# Finding a crystal with a given Fermi velocity among crystals of space group P3m1 that contain selenium

The target is a Fermi velocity of 2.62 ×10⁵ m/s, with a tolerance of 0.06 ×10⁵ m/s, and the candidates are 9 crystals of space group P3m1 that contain selenium. Their Fermi velocity is calculated one by one with PBE in Quantum ESPRESSO 7.5. Earlier calculations give the volume per atom for each candidate, as shown in the following table.

| candidate | volume per atom (Å³) |
|---|---|
| MnCoTeSe | 18.842 |
| HgSbSe2 | 35.178 |
| Cu2SeS | 18.652 |
| MgCuSe2 | 23.849 |
| Mn2TeSe | 29.139 |
| InAuSe2 | 29.618 |
| CuSbSe2 | 26.607 |
| NiPdTeSe | 18.911 |
| GaAuSe2 | 26.674 |

The choice was guided by a trend seen in earlier results for crystals of space group P3m1 that contain selenium, namely that a larger volume per atom mostly comes with a lower Fermi velocity.

The first candidate is MgCuSe2, and its Fermi velocity comes out as 3.24 ×10⁵ m/s.

Since the result lies above the target, the next candidate should have a larger volume per atom. This is GaAuSe2, with 26.674 Å³, and its calculation gives 3.69 ×10⁵ m/s.

With GaAuSe2, the result moved in the direction opposite to the one suggested by the volume per atom. The rule of thumb is thus only approximate, and the search proceeds. With the result too high, InAuSe2 is chosen next for its larger volume per atom of 29.618 Å³. It gives 3.20 ×10⁵ m/s.

With the result too high, HgSbSe2 is chosen next for its larger volume per atom of 35.178 Å³. It gives 2.60 ×10⁵ m/s.

The result agrees with the target of 2.62 ×10⁵ m/s within the tolerance, and the search among the crystals ends here.